Among 14 crystals that contain cadmium, we look for one with a volume per atom of 26.161 Å³, within 0.600 Å³. The volume per atom is calculated for one candidate at a time with PBE in VASP. Each candidate comes with a known mean atomic mass, as listed here.

```
candidate    structure  mean atomic mass (u)
MgCdGe2As4         I-4                    73
Cd4Te2SeS         P3m1                   102
ZnCd3Te3Se         R3m                   108
BeCdSi2P4          I-4                    38
Mg2Cd2SeS3        Cmmm                    56
Cd3Sn3Se5S        P3m1                    93
TlCdAg2           Pmm2                   133
MnCdO2              Cm                    50
CdNiSb4         P2_1/c                   110
CdPbTeS           Pmmn                   120
Zn2Cd2Te3Se       Fmm2                   102
Cd3NiS4           Amm2                    66
Al5Cd             P2/m                    41
Mg3Cd3Se4S2         Cm                    66
```

Among crystals that contain cadmium, a higher mean atomic mass has mostly gone together with a larger volume per atom in earlier results, and the search makes use of this.

We start with Cd3NiS4. Its volume per atom is 23.704 Å³. This is too low, so the next candidate should have a higher mean atomic mass: MgCdGe2As4, with 73 u. It gives 25.903 Å³. With this, the target of 26.161 Å³ is met within the tolerance, and the search among the crystals is over.